**Search among crystals of three elements for a set formation energy**

Search among 10 crystals of three elements for a formation energy of -2.006 eV/atom, tolerance 0.090 eV/atom. Method: PBEsol in SIESTA 5.4.2, one candidate per run. Candidates and their known mean atomic mass:

\begin{tabular}{lrr}
\hline
candidate & structure & mean atomic mass (u) \\
\hline
Sc2Si2O7 & C2/m & 23.46 \\
Si6SnC & R3m & 37.40 \\
MnFe2Co & P4mm & 56.39 \\
Ga2InBi3 & P-3m1 & 146.87 \\
Al2SbP & R-3m & 51.67 \\
HfSi2N4 & P2\_1/m & 41.53 \\
Fe3Co3Pt2 & Pmmm & 91.81 \\
HfSiC2 & P-4m2 & 57.65 \\
SiGe2Pb & P-4m2 & 95.14 \\
Sc6InN7 & R-3m & 34.47 \\
\hline
\end{tabular}

Earlier results for crystals of three elements show that a higher mean atomic mass mostly goes with a higher formation energy. This guides the choice. First candidate: Sc2Si2O7. Its formation energy is -3.276 eV/atom. The result is below target. We move to a higher mean atomic mass and pick MnFe2Co (56.39 u). Result: 0.029 eV/atom. The last two results, on a straight line, point to a mean atomic mass of about 36.11 u. Si6SnC (37.40 u) is nearest and gives 0.275 eV/atom. The run on Si6SnC did not follow the mean atomic mass trend. The result moved away from the target. The search goes on. To lower the result, the next candidate has a lower mean atomic mass: Sc6InN7 at 34.47 u, yielding -1.997 eV/atom. The target was -2.006 eV/atom. This crystal meets it, so the search stops.